Which of 11 crystals of space group Cm that contain selenium has an effective electron mass of 0.15 mₑ, within 0.02 mₑ? The effective electron mass is calculated for one candidate at a time with PBE+D3(BJ) in VASP.

Earlier calculations give the minimum direct gap of every candidate. These values are collected in the following table.

| candidate | minimum direct gap (eV) |
|---|---|
| In4Te2SeS | 0.338 |
| GaIn3Se4 | 0.310 |
| GaIn5Se5S | 0.460 |
| Pt2Sn2SeS7 | 1.167 |
| ScSb3Te3Se3 | 0.615 |
| Ga4Te2SeS | 0.536 |
| Ga5InTe5Se | 0.503 |
| HfSn2Se2S4 | 0.917 |
| HfPtSe3S | 0.979 |
| Al4Te2SeS | 1.161 |
| Ga6Te2Se3S | 0.643 |

Earlier results for crystals of space group Cm that contain selenium show that those with a larger minimum direct gap mostly have a larger effective electron mass. This trend guides the choice of the next candidate.

For GaIn3Se4, the first candidate, the calculation yields 0.07 mₑ.

The next candidate, Ga5InTe5Se, has a larger minimum direct gap of 0.503 eV, since the last result was too low. It gives 0.16 mₑ.

This lies within the tolerance. This crystal is the one that was sought.